A search for a set band gap across films that contain gallium

We calculate the band gap of 8 films that contain gallium one by one with PBEsol in Quantum ESPRESSO 7.5 until one lands within 0.070 eV of 0.889 eV.

For each candidate, the mean nearest-neighbour distance is known from earlier calculations and appears in the following table.

```
candidate        crystal structure    film  mean nearest-neighbour distance (Å)
Al3Ga2P4N(010)                  Cm   7.4 Å                                 2.15
Li3Al2GaO6(010)               C2/m   4.3 Å                                 1.86
Ga5As3P2(100)                 Imm2   5.9 Å                                 2.38
GaTlSe2(100)                I4/mcm   8.0 Å                                 2.62
GaAlN2(11-20)                 P3m1   7.9 Å                                 1.86
AlGa5N6(10-10)                P31m  14.3 Å                                 1.90
AlGa2As2N(100)                Imm2   3.7 Å                                 2.13
GaTlAsP(11-20)                P3m1   4.1 Å                                 2.39
```

The choice draws on earlier results for films that contain gallium: where the mean nearest-neighbour distance is larger, the band gap is mostly smaller. First, GaTlAsP(11-20) yields 1.612 eV. That is too high, so the next candidate has a larger mean nearest-neighbour distance: GaTlSe2(100), at 2.62 Å. It gives 0.841 eV. That value meets the target, which identifies this crystal and ends the search.